**Finding a crystal with a chosen substitution energy among selenium-doped crystals**

In this example we had 12 selenium-doped crystals and wanted to find one with a substitution energy of -0.577 eV, within 0.050 eV. We calculated the substitution energy with PBEsol in VASP, one candidate at a time. Earlier calculations had given us the distance to the site's neighbours for each candidate. The table below lists them.

<table>
<tr><th>candidate</th><th>crystal structure</th><th>defect</th><th>mean distance to neighbours (Å)</th></tr>
<tr><td>In2AsP</td><td>P-4m2</td><td>Se-doped, cell of 24 atoms</td><td>2.73</td></tr>
<tr><td>HgTe</td><td>zinc blende</td><td>Se-doped, cell of 32 atoms</td><td>2.69</td></tr>
<tr><td>TaNb2N3</td><td>P-6m2</td><td>Se-doped, cell of 24 atoms</td><td>2.38</td></tr>
<tr><td>In3AsPN</td><td>P3m1</td><td>Se-doped, cell of 24 atoms</td><td>2.67</td></tr>
<tr><td>RuAs2</td><td>Pnnm</td><td>Se-doped, cell of 24 atoms</td><td>2.48</td></tr>
<tr><td>LiMgP</td><td>half-Heusler</td><td>Se-doped, cell of 48 atoms</td><td>2.72</td></tr>
<tr><td>Ga6AsP5</td><td>P3m1</td><td>Se-doped, cell of 36 atoms</td><td>2.53</td></tr>
<tr><td>Sc6NiTe2</td><td>P-62m</td><td>Se-doped, cell of 27 atoms</td><td>2.92</td></tr>
<tr><td>KPt2S3</td><td>R-3m</td><td>Se-doped, cell of 24 atoms</td><td>2.46</td></tr>
<tr><td>MnS</td><td>R-3m</td><td>Se-doped, cell of 28 atoms</td><td>2.63</td></tr>
<tr><td>AlIn2As3</td><td>I-4m2</td><td>Se-doped, cell of 30 atoms</td><td>2.66</td></tr>
<tr><td>GaP</td><td>zinc blende</td><td>Se-doped, cell of 32 atoms</td><td>2.52</td></tr>
</table>

Among selenium-doped crystals, a larger distance to the site's neighbours had mostly gone together with a lower substitution energy in earlier results. This pattern helped us decide which candidate to try.

1. Our first calculation was for Se-doped Ga6AsP5, which gave 0.704 eV.
2. This was too high, so next we chose a crystal with a larger distance to the site's neighbours: Se-doped In3AsPN, whose distance to the site's neighbours is 2.67 Å. It gave -0.556 eV.

That was close enough, and we had found the crystal we were after.